# Which pressure gives Mn2PCl (R-3m) the wanted maximum atomic spin moment

At which pressure does the maximum atomic spin moment of Mn2PCl (R-3m) reach 4.24 μB, within 0.01 μB? This is answered with PBE+U calculations in VASP. Structures used here come from an earlier relaxation with PBE. Calculations can be carried out only at the following settings: 0, 1.5, 3, 4.5 and 6 GPa.

A first run at 1.5 GPa yields 4.32 μB.

Since the value is too high and a single run gives no direction, a second run follows at 3 GPa, giving 4.29 μB.

From a linear estimate through the last two runs, the target lies near 5.5 GPa. The run at 6 GPa, the closest available, gives 4.24 μB.

This is within the tolerance of the target, and the search ends.